Target: a formation energy of -2.888 eV/atom, within 0.100 eV/atom. Candidates: 14 crystals that contain germanium. Each is calculated with LDA in VASP 6.6.1, one at a time.

The volume per atom of each candidate is known from earlier calculations:

| candidate | volume per atom (Å³) |
|---|---|
| Mg8SiGe3 (Pm-3m) | 20.79 |
| HfTi3Ge2 (I4mm) | 16.11 |
| SiGeSn6O16 (Pmmm) | 11.03 |
| Sc2SiGeO7 (Cm) | 11.64 |
| YNbSiGeS8 (I-4m2) | 21.01 |
| Pt3GeS4 (Pmmm) | 18.77 |
| In2GeS (R3m) | 27.01 |
| Mg2TiGeO6 (R3) | 9.72 |
| Ge4SnTe2S3 (I4mm) | 22.77 |
| Al4Ge (R-3m) | 24.57 |
| ZrWSi2Ge2 (Amm2) | 15.24 |
| ZnInGe (half-Heusler) | 21.34 |
| GeSn3C2 (I-4m2) | 19.06 |
| Pd2Pt4Ge3 (Amm2) | 14.74 |

Earlier results for crystals that contain germanium show that those with a larger volume per atom mostly have a higher formation energy. This guides the choice. The search begins with SiGeSn6O16. The calculated formation energy is -2.139 eV/atom. The result exceeds the target. We move to Mg2TiGeO6, with a smaller volume per atom of 9.72 Å³, and get -2.947 eV/atom. This is the crystal sought. The search ends after two runs.